# Finding the biaxial strain in the (110) plane that gives Ba2HfTiO6 (P4/mmm) the wanted mean nearest-neighbour distance

The question addressed here is at which biaxial strain in the (110) plane the mean nearest-neighbour distance of Ba2HfTiO6 (P4/mmm) reaches 2.139 Å, within 0.002 Å, and calculations with Quantum ESPRESSO at the PBEsol level are used to answer it. It should be kept in mind that the available settings are limited to -2.4, -1.6, -0.8 and 0 %.

The opening run is made at 0 % and returns 2.174 Å. The result so far was too high, and since stretching a crystal usually moves its atoms apart, the next run used -1.6 %, which gave 2.152 Å. On a linear estimate the target lies at about -2.55 %, and at -2.4 %, the nearest setting available, one obtains 2.140 Å. This value is within the tolerance of the target, so no further runs were needed, and the search was complete after three runs.